### Tungsten-doped crystals that contain nitrogen screened for a given change in volume per atom

The question was which of 10 tungsten-doped crystals that contain nitrogen would give a change in volume per atom of −0.43 %, with a tolerance of 0.04 %. Candidates were calculated one after the other with r2SCAN in the unnamed plane-wave code. The distance to the site's neighbours of each candidate was already known from earlier calculations and is listed below.

```
candidate,crystal structure,defect,mean distance to neighbours (Å)
TiCrN2,R-3m,"W-doped, cell of 28 atoms",2.1246
Zr2NbC2N,P-3m1,"W-doped, cell of 24 atoms",2.2470
TaMoCN,P3m1,"W-doped, cell of 32 atoms",2.2359
Ta4Nb4CN3,P3m1,"W-doped, cell of 48 atoms",2.1527
Hf2Ti3CN4,R-3m,"W-doped, cell of 40 atoms",2.1799
TaNb4N5,P-6m2,"W-doped, cell of 40 atoms",2.1954
Zr3HfCN3,Pmmm,"W-doped, cell of 32 atoms",2.3060
NbN,WC type,"W-doped, cell of 36 atoms",2.1921
ZrHfN2,P-1,"W-doped, cell of 32 atoms",2.2881
MoN,P6_3mc,"W-doped, cell of 32 atoms",2.1576
```

Among tungsten-doped crystals that contain nitrogen, earlier results indicated that the change in volume per atom was mostly smaller where the distance to the site's neighbours was larger. The search was guided by this.

The search began with W-doped MoN. Its change in volume per atom was calculated as 0.04 %. The result was above the target, and we moved to a larger distance to the site's neighbours with W-doped TaNb4N5 (2.1954 Å), which gave −0.35 %. Since the value was too high, the next candidate had a larger distance to the site's neighbours. This was W-doped TaMoCN, with a distance to the site's neighbours of 2.2359 Å, and it gave −0.44 %. That result matched −0.43 % within the tolerance, so the search stopped after three runs.